Target: a bulk modulus of 66.78 GPa, within 0.90 GPa, among 12 crystals that contain arsenic. Each candidate is calculated in turn with PBE+D3 in GPAW 26.7.0. Earlier calculations give the following values of volume per atom for the candidates.

| candidate | volume per atom (Å³) |
|---|---|
| Al2GaAs3 (Imm2) | 23.3 |
| AlAs (wurtzite) | 23.2 |
| Al2GaAsP2 (Imm2) | 21.5 |
| AlGaSbAs (P3m1) | 26.5 |
| GaInAs2 (P-4m2) | 26.0 |
| InAs (wurtzite) | 28.7 |
| Ga3InAs4 (P-43m) | 24.8 |
| GaIn3As4 (P-43m) | 27.4 |
| InAs (zinc blende) | 28.7 |
| GaAs (NiAs type) | 19.4 |
| InBSbAs (P3m1) | 23.0 |
| GaAs (zinc blende) | 23.5 |

Earlier results for crystals that contain arsenic show that those with a larger volume per atom mostly have a lower bulk modulus. This was used to guide the choice.

The search starts with InAs (wurtzite), for which a bulk modulus of 53.04 GPa is obtained. The value lies below the target. A smaller volume per atom is therefore sought, and Ga3InAs4, at 24.8 Å³, gives 57.09 GPa. The result is too low, so a crystal with a smaller volume per atom is taken next: Al2GaAsP2, with 21.5 Å³. It gives 79.38 GPa. A straight line through the last two points meets the target at a volume per atom of about 23.4 Å³. Al2GaAs3 is taken as nearest, at 23.3 Å³, and gives 69.44 GPa. Linear estimate: a volume per atom of about 23.8 Å³. Nearest remaining candidate: GaAs (zinc blende), at 23.5 Å³. Result: 66.55 GPa. With this, a crystal matching the target of 66.78 GPa is identified. The search ends here.